Using Quantum ESPRESSO and PBEsol, we sought the thickness of a film with (100) faces at which the mean nearest-neighbour distance of Zr2N (rutile) comes to 2.19 Å, with a tolerance of 0.01 Å. The possible settings are 5.4, 8.1, 10.7 and 13.4 Å, and no others.

First result: 2.21 Å, at 8.1 Å. This exceeds the target, but a single run cannot show the direction. At 13.4 Å, the second run yields 2.23 Å. Since the last step led away from the target, a run at 5.4 Å on the opposite side follows, yielding 2.19 Å. This lies close enough to the target of 2.19 Å, and the search is complete after three runs.